## Point defects in crystals that contain sulfur screened for a given change in volume per atom

This search looked among 11 point defects in crystals that contain sulfur for one with a change in volume per atom of 2.124 %, within 0.200 %, calculating one candidate after another with PBEsol+D3 in SIESTA 5.4.2. For each candidate the distance to the site's neighbours was known from earlier calculations, as listed in the following table.

| candidate | crystal structure | defect | mean distance to neighbours (Å) |
|---|---|---|---|
| MgCdSeS | R3m | 25% Br | 2.7782 |
| Hg8Se3S5 | P3m1 | 6.67% As | 2.5149 |
| MgHgS2 | P3m1 | 11.1% Ga | 2.3398 |
| AgBS2 | I-42d | 25% Pb | 2.8369 |
| GaIn3Se2S2 | Pm | 12.5% Br | 2.8047 |
| ZnS | R3m | Sb-doped, cell of 24 atoms | 2.5234 |
| SnSeS | P6_3mc | 12.5% Sb, +1.6% biaxial strain in the (0001) plane | 2.7706 |
| Zn2Hg2SeS3 | P3m1 | Sb-doped, cell of 32 atoms | 2.5621 |
| Zn3Cd5Se4S4 | Cm | 20% Ga | 2.3951 |
| Mg3Se2S | P-3m1 | 16.7% Al | 2.6761 |
| ZnCd3Se2S2 | R3m | 25% Cl | 2.7395 |

Earlier results for point defects in crystals that contain sulfur showed that those with a larger distance to the site's neighbours mostly had a larger change in volume per atom. This guided the choice of candidates.

1. For SnSeS with 12.5% Sb, the first candidate, the change in volume per atom came out as −0.894 %.
2. Being too low, the result pointed to a larger distance to the site's neighbours. AgBS2 with 25% Pb (2.8369 Å) was calculated next and gave 2.010 %.

Its result matched 2.124 % within the tolerance, which made it the crystal looked for.